The task is to find the biaxial strain in the (001) plane at which Ba2ZrSnO6 (P4/mmm) has a volume per atom of 14.785 Å³, within 0.020 Å³. I use PET-OMat-S+D3(BJ) calculations in UPET for it. I can run the calculations at -0.5, 0, +0.5 and +1 % and at no other settings.

I start at +1 % and get 14.891 Å³.

At this point the result is too high, and stretching a crystal usually gives it more volume. That points to 0 %, and the run there gives 14.680 Å³.

A straight line through the last two results points to about +0.50 %. I run +0.5 %, the closest setting available, and it gives 14.785 Å³.

This lies within the tolerance, so I stop the search.